Task: find the pressure at which the elastic constant C12 of KTaO3 (cubic perovskite) reaches 81.5 GPa, within 0.6 GPa. We answer this with PBEsol calculations in VASP 6.6.1. The available settings are 0, 2, 4 and 6 GPa. No other values can be used.

The search starts at 0 GPa, with a result of 78.1 GPa.

The first setting was at the edge of the range. Its result is too low. The remaining settings all lie on one side of it. Next comes 2 GPa, which gives 81.9 GPa.

We are close enough to 81.5 GPa now, so we stop. In total we made two runs.

Between the runs, interpolation gives exactly 81.5 GPa at about 1.79 GPa.